# Searching crystals that contain phosphorus for a target band gap

Out of 12 crystals that contain phosphorus, we want one whose band gap comes to 2.49 eV, with a tolerance of 0.06 eV. The band gap is computed with PBEsol0 in VASP, one candidate after another. Structure relaxation was done beforehand, using r2SCAN. Before starting, here is the mean atomic mass of every candidate, taken as known.

```
candidate             mean atomic mass (u)
AlGa3TlP5 (R3m)                      59.54
In3AsP2 (Imm2)                       80.22
CsP2H5O8 (P-1)                       20.49
Ga3In3Sb5P (Pm)                      99.45
AlGaAsP (P3m1)                       50.65
Ga3In3As5P (Pmm2)                    79.93
Al3Ga3SbAs3P2 (P31m)                 58.22
Al3AsP2 (Imm2)                       36.30
CdSnP2 (P-4m2)                       73.27
AlGa4P4N (R3m)                       44.38
AlIn4P5 (R3m)                        64.11
Al3Ga3Sb2As3P (P31m)                 65.78
```

Earlier results for crystals that contain phosphorus show that those with a higher mean atomic mass mostly have a smaller band gap. We use this to guide the choice.

The search begins with Al3Ga3Sb2As3P. Its band gap is 2.28 eV.

That is too low, so we move to a crystal with a lower mean atomic mass: AlGa3TlP5, at 59.54 u. It gives 1.95 eV.

The result for AlGa3TlP5 breaks the rule of thumb, a reminder that the mean atomic mass is not the only factor. The search continues. We are below the target. The next crystal, AlGaAsP, has a lower mean atomic mass (50.65 u) and gives 2.61 eV.

From a straight line through the last two results, the target should sit at a mean atomic mass of about 52.27 u. Al3Ga3SbAs3P2, with 58.22 u, is the nearest remaining candidate and gives 2.53 eV.

This is the one we were looking for, found after four runs.